Which biaxial strain in the (0001) plane gives Si3SnC4 (P3m1) a minimum direct gap of 2.570 eV, to within 0.006 eV? This is determined by calculations with GFN1-xTB in tblite. No settings other than 0, +0.75, +1.5 and +2.25 % can be run.

Starting at 0 % gives 2.524 eV.

Because the first run sat at the edge of the range and its value was too low, the search can only move in one direction. +0.75 % is next and yields 2.573 eV. This meets the target: +0.75 % gives 2.573 eV.